My target is a volume per atom of 26.045 Å³ for ZnCdSe2 (R3m), with a tolerance of 0.070 Å³. I vary the biaxial strain in the (0001) plane and calculate each setting with Stillinger-Weber in LAMMPS. Runs are possible only at 0, +1.5, +3 and +4.5 %, so the answer has to come from these settings.

My first calculation was at +1.5 %. The result is 25.555 Å³. The value so far was too low. Since stretching a crystal usually gives it more volume, I moved to +4.5 %, on the side this points to, and obtained 26.473 Å³. Fitting a line to the last two runs puts the target at about +3.1 %, so I went to +3 % as the nearest setting. It gives 26.021 Å³. With that, the target of 26.045 Å³ is met within the tolerance, after three runs in total.